Here there are 10 crystals of three elements, and the goal is the one whose mean nearest-neighbour distance comes to 2.9104 Å, within 0.0300 Å. Each candidate is calculated separately with r2SCAN+SOC, using the unnamed code.

Here is the mean atomic mass for each candidate, known before we start:

```
candidate          mean atomic mass (u)
W4SiGe7 (Imm2)                      106
Na4Ag5P3 (P-1)                       60
CuSbS2 (R-3m)                        62
CuSbTe2 (R-3m)                      110
ScRuGe2 (Heusler)                    73
Pd4SiGe3 (P2_1/m)                    84
TiTaC2 (P-6m2)                       63
InBN2 (R3m)                          38
W2SiGe3 (Amm2)                      102
CuSbSe2 (R-3m)                       86
```

For crystals of three elements, earlier results show that the mean atomic mass and the mean nearest-neighbour distance mostly rise together, with a higher mean atomic mass going along with a larger mean nearest-neighbour distance, and that guides the search.

Our first pick is W4SiGe7. It comes out at 2.6478 Å. We're below the target, so we pick CuSbTe2, whose mean atomic mass of 110 u is higher. That gives 2.8899 Å. So this is the crystal we were looking for.